The goal is the share of Co replaced by Ni at which Al3Co2 (P-3m1) has a volume per atom of 13.394 Å³, to within 0.009 Å³. Runs use PBEsol in VASP. Runs are restricted to 0, 33.3, 50, 83.3 and 100 %, and no other settings can be requested.

We start at 83.3 % and obtain 13.463 Å³.

That is too high, and one run does not show which way to go, so a second run is made at 33.3 %. It gives 13.372 Å³.

From a linear estimate the target lies at about 45 %. Running at the nearest setting, 50 %, yields 13.399 Å³.

This is within the tolerance, so the search ends.